The goal is the pressure that brings the minimum direct gap of KLiTa2O6 (R32) to 2.539 eV, with a tolerance of 0.006 eV. The runs use LDA in GPAW 26.7.0. Before these calculations, we relax all crystal structures with PBEsol. The available runs cover 0, 1.5, 3 and 4.5 GPa and no other settings.

We start at 0 GPa and obtain 2.495 eV.

The opening run at the extreme setting falls short of the target. This leaves settings on one side only, and 3 GPa comes next, with a result of 2.574 eV.

A linear estimate from the last two runs puts the target near 1.7 GPa. We run at 1.5 GPa, the closest available setting, and obtain 2.538 eV.

That is within the tolerance, which ends the search after three runs.